At which biaxial strain in the (0001) plane does the mean nearest-neighbour distance of TaNbMn2Ru4 (R-3m) come to 2.661 Å, to within 0.003 Å? Calculations with PBE in VASP 6.6.1 are used to answer this. Calculations are available only at the following settings: -3, -2, -1 and 0 %.

At 0 %, the initial calculation yields 2.681 Å.

So far the result is too high. It is known that stretching a crystal usually moves its atoms apart. The search therefore moves to −2 %, which yields 2.639 Å.

Linear estimation from the two latest results suggests a setting of about −1.0 %. The nearest one available, −1 %, returns 2.660 Å.

This is close enough to the target of 2.661 Å to satisfy the tolerance. The search therefore ends, having required three runs.